The task is to find which of 13 crystals that contain nitrogen has a band gap of 3.59 eV, within 0.10 eV. Single-candidate runs with optB88-vdW in CP2K are used. Table: mean nearest-neighbour distance of the candidates, from earlier calculations.

| candidate | mean nearest-neighbour distance (Å) |
|---|---|
| Ag2AsPN4 (I-4) | 1.87 |
| Ti2TaNbN4 (Pmm2) | 2.17 |
| Mg3ZnSi4N8 (P1) | 1.83 |
| SiGe3SnPbN8 (Pm) | 1.87 |
| Mg4ZrN4 (P-43m) | 2.13 |
| HfNF (Pmn2_1) | 2.09 |
| AgBiNF (P3m1) | 2.27 |
| Sc2AlInN4 (P3m1) | 2.04 |
| Ca2N (R-3m) | 2.42 |
| NbN (NiAs type) | 2.22 |
| Sc3AlN4 (C2/m) | 2.17 |
| B2SbN (P-6m2) | 1.94 |
| TiTaN2 (P-3m1) | 2.18 |

Among crystals that contain nitrogen, a larger mean nearest-neighbour distance mostly goes with a smaller band gap, according to earlier results. The choice of the next candidate follows this trend. First, Sc3AlN4 is calculated, giving 0.37 eV. Since the result falls short of the target, the search turns to Mg3ZnSi4N8, whose mean nearest-neighbour distance is smaller, at 1.83 Å. Its result is 3.63 eV. This crystal satisfies the tolerance for the target value 3.59 eV, which ends the search after two runs.